### Matching a target mean nearest-neighbour distance in GaCuAg5Sn (Pmm2) by varying the pressure

For GaCuAg5Sn (Pmm2), the aim is a mean nearest-neighbour distance of 2.85 Å within 0.01 Å. The pressure is varied, and each setting is calculated with revPBE in SIESTA 5.4.2. The available settings for this search are 0, 2.5, 5 and 7.5 GPa, so the answer has to be taken from these alone.

Starting at 7.5 GPa, we obtain 2.81 Å. With the value too low, the choice of the next setting follows from the fact that pressure usually brings the atoms closer together. Accordingly, 5 GPa is tried next, and it yields 2.83 Å. A straight line through the last two runs reaches the target at about 2.5 GPa. The nearest available setting is 2.5 GPa, which gives 2.85 Å. Since this matches the target of 2.85 Å within the tolerance, no further runs are needed.

For reference, every run from the preceding steps is collected here in chronological order.

| pressure (GPa) | mean nearest-neighbour distance (Å) |
|---|---|
| 7.5 | 2.81 |
| 5 | 2.83 |
| 2.5 | 2.85 |